We want to find the share of Pb replaced by Al at which Pb (fcc) has a mean nearest-neighbour distance of 3.4784 Å, within 0.0300 Å. To find it, we use calculations with PET-OMAD-S, carried out in UPET. Calculations are available only at the following settings: 0, 25, 50, 75 and 100 %.

The first run, at 75 %, gives 3.0693 Å. The value is too low. Since one run cannot tell us in which direction to move, we try a second setting, 100 %, and obtain 2.8390 Å. A linear estimate from the last two runs puts the target at about 31 %. The nearest setting we can use is 25 %, and it gives 3.3921 Å. Since the last step helped but did not go far enough, the next run is at 0 %. It gives 3.4900 Å. This lies close enough to the target, and we stop here.